The task is to find the share of Se replaced by S that brings the density of Se (Pm-3m) to 6.13 g/cm³. A deviation of up to 0.10 g/cm³ is accepted. We use PBEsol in ABINIT 10.8.3. Only the settings 0, 25, 50, 75 and 100 % are available for runs.

The first run, at 25 %, gives 5.49 g/cm³.

This lies below the target. To learn which way to go, a second run follows at 0 %. It yields 6.07 g/cm³.

The value falls within the tolerance. The search took two runs in all.